Goal: find among 11 crystals that contain tellurium one with a minimum direct gap of 1.2 eV within 0.1 eV. Candidates are calculated one after another using r2SCAN in GPAW 26.7.0. Structures come from an earlier relaxation with LDA. Candidates and their known mean atomic mass:

```
candidate             mean atomic mass (u)
HgCdTe2 (P3m1)                       142.1
Cd2TeSe (P3m1)                       107.8
GeSnTe2 (Cm)                         111.6
ZnTe (wurtzite)                       96.5
Ga2Te3 (Cc)                          104.4
PbTe (rock salt)                     167.4
Mg4Te3Se (P3m1)                       69.9
InTlTe2 (I4/mcm)                     143.6
BaAgTeF (P4/nmm)                      97.9
Sc2GeTe2Se2 (Imm2)                    82.2
Na2Te (antifluorite)                  57.9
```

Among crystals that contain tellurium, a higher mean atomic mass mostly goes with a smaller minimum direct gap. This is known from earlier results. The search uses it to pick candidates.

Starting candidate: Sc2GeTe2Se2, with 0.5 eV.

The value is too low, so the search moves to a lower mean atomic mass. Na2Te has 57.9 u, and its result is 2.9 eV.

Drawing a straight line through the last two results gives a mean atomic mass of about 75.1 u. Mg4Te3Se, at 69.9 u, is the nearest candidate left. Its result is 2.8 eV.

End of search. The mean atomic mass of the wanted crystal should be between 69.9 u and 82.2 u. That estimate rests on the results and on the search rule. No untried candidate falls in this range. The closest result came from Sc2GeTe2Se2: 0.5 eV. Total: three runs.